### Searching among films with (11-20) faces for a crystal with a chosen electron affinity

The search covers 13 films with (11-20) faces and looks for an electron affinity of 1.33 eV, allowing 0.09 eV. Candidates are calculated singly with HSE06@PBE, using GPAW. These calculations start from structures relaxed in a preceding step with r2SCAN.

For each candidate, the band gap is known from previous calculations. The values are as follows.

```
candidate        crystal structure    film  band gap (eV)
KClO3(11-20)                   R3m   5.7 Å            6.8
AlSb(11-20)               wurtzite  10.9 Å            1.7
CsLiS(11-20)              P6_3/mmc   8.5 Å            3.0
CaClF(11-20)              P6_3/mmc   5.9 Å            6.4
ZnCdSe2(11-20)                P3m1   6.2 Å            2.8
Ca2TeSe(11-20)                 R3m   9.5 Å            3.2
GaBN2(11-20)                  P3m1   7.2 Å            3.3
CdPbSeS(11-20)                P3m1   6.1 Å            1.8
PbS(11-20)                  P6_3mc   8.2 Å            1.7
AlIn2Sb3(11-20)               P3m1   4.5 Å            1.7
CaBe2As2(11-20)              P-3m1   3.9 Å            2.8
AlGa2As3(11-20)               P3m1   6.0 Å            0.9
Cd2SeS(11-20)                 P3m1   4.2 Å            3.1
```

Since, among films with (11-20) faces, the electron affinity has mostly been smaller where the band gap is larger, the workflow takes this into account when choosing the next candidate.

1. For Ca2TeSe(11-20), the first crystal calculated, the electron affinity is 2.50 eV.
2. Since the result lies above the target, a crystal with a larger band gap is taken next: GaBN2(11-20), at 3.3 eV, which gives 2.77 eV.
3. Here the rule of thumb fails: GaBN2(11-20) moves the result away from the target, showing that the band gap alone does not determine it. The workflow continues with another candidate. With the last result too high, CaClF(11-20) is chosen next for its larger band gap of 6.4 eV. Its calculation gives 1.37 eV.

The result matches the target of 1.33 eV within the tolerance, so the search stops with this crystal.